At which strain along [010] under uniaxial stress does the minimum direct gap of AlGa2N3 (Imm2) reach 3.753 eV, within 0.007 eV? We answer this with HSE06@PBE calculations in GPAW. Before these calculations, we relax all crystal structures with r2SCAN. We can run calculations only at -1, 0, +1 and +2 %.

We start at 0 % and obtain 3.808 eV. Too high, and with only one run the right direction is unclear, so we probe +2 %, which returns 3.692 eV.

A straight line through the last two runs reaches the target at about +0.9 %. The nearest available setting is +1 %, which gives 3.749 eV. The target of 3.753 eV is met within the tolerance, so no further run is needed.